Finding the biaxial strain in the (001) plane at which FePt3 (P4/mmm) reaches a target mean nearest-neighbour distance

To locate the biaxial strain in the (001) plane at which FePt3 (P4/mmm) attains a mean nearest-neighbour distance of 2.7050 Å within 0.0010 Å, we performed MEAM calculations in LAMMPS at several settings. The setup permits computations at 0, +1.2, +2.4 and +3.6 %, and no further settings are included in the series.

Starting at 0 %, we obtain 2.7181 Å. With the first run placed at the outermost setting and its result above the target, every remaining candidate lies on one side. The next step is +2.4 %, and it gives 2.7046 Å. The result therefore agrees with the target of 2.7050 Å within the tolerance, and no further runs are needed. An interpolation between the calculated points indicates that the value would equal 2.7050 Å at roughly +2.33 %.